# Crystals of space group P3m1 and their maximum zone-centre phonon frequencies without LO shift: finding a match

Let's find which of 11 crystals of space group P3m1 reaches a maximum zone-centre phonon frequency without LO shift of 638.54 cm⁻¹, within 20.00 cm⁻¹. The maximum zone-centre phonon frequency without LO shift of each candidate comes from LDA in GPAW 26.7.0, one at a time. We can start from what earlier calculations tell us, namely the bulk modulus of each candidate:

| candidate | bulk modulus (GPa) |
|---|---|
| AlGaBAs3 | 87.85 |
| HfSeS | 39.51 |
| ZrPI | 35.25 |
| Al3SbAs2 | 67.77 |
| CdHgTeS | 53.80 |
| Al2BiAs | 55.49 |
| AlIn2SbAs2 | 58.63 |
| ScAlInN3 | 228.83 |
| SiGe | 85.95 |
| GaInBiAs | 53.23 |
| ZnHgSe2 | 61.72 |

For crystals of space group P3m1, the bulk modulus and the maximum zone-centre phonon frequency without LO shift have mostly risen together in earlier results: a higher bulk modulus, a higher maximum zone-centre phonon frequency without LO shift. That tells us where to look next.

First we calculate ScAlInN3. The result is 679.74 cm⁻¹. Too high. We go to a lower bulk modulus and take AlGaBAs3, whose bulk modulus is 87.85 GPa. That gives 636.92 cm⁻¹. That is within the tolerance, so this crystal is the one we were looking for, found after two runs.